Setting the minimum direct gap of B2PN (single layer) through control of biaxial strain in its plane

For B2PN (single layer), the biaxial strain in its plane is sought at which the minimum direct gap comes to 1.44 eV, with a tolerance of 0.03 eV. Each run uses PBEsol as implemented in FLEUR. The available runs are restricted to the settings -3, -1.5, 0, +1.5 and +3 %.

The initial run is made at 0 % and gives 1.73 eV. This is above the target, and a single run does not show in which direction to move. A second run is therefore made at −3 %. It gives 1.42 eV. The target of 1.44 eV is reached at −3 %, where the result is 1.42 eV, after two runs. The setting for exactly 1.44 eV, interpolated between the runs, is about −2.81 %.